This search covers 11 films that contain nitrogen. The aim is an electron affinity of 3.733 eV, within 0.090 eV, calculated with PBE0@PBE in GPAW, one crystal after another. Before these calculations, another method, PBEsol, relaxes the crystal structures. Below, the table gives each candidate with its band gap from earlier calculations.

```
candidate       crystal structure                     film  band gap (eV)
Ba3GaN3(0001)              P6_3/m                    8.5 Å          2.156
AlN(001)                        –  10 Å, Al at the surface          5.109
CsReN2F2(001)                C2/c                   12.2 Å          3.190
BN(110)               zinc blende                    5.1 Å          4.733
Al2GaP2N(100)                Imm2                    9.0 Å          2.344
In2PN(110)                      –    8 Å, N at the surface          0.844
MgGeN2(010)                Pna2_1                   10.0 Å          4.146
AlGa2N3(11-20)               P3m1                    6.3 Å          3.877
Al2GaN3(110)                    –   9 Å, Ga at the surface          2.195
Ga2InN3(10-10)                  –   8 Å, In at the surface          1.932
YIn2N3(010)                  Immm                    9.6 Å          1.964
```

For films that contain nitrogen, earlier results link a larger band gap to a smaller electron affinity in most cases. That guides which candidate comes next.

Ga2InN3(10-10) goes first, with an electron affinity of 3.986 eV. Since the value is too high, we try Al2GaP2N(100), which has a larger band gap (2.344 eV). Result: 3.745 eV. This crystal is the one the search looks for, so it stops here.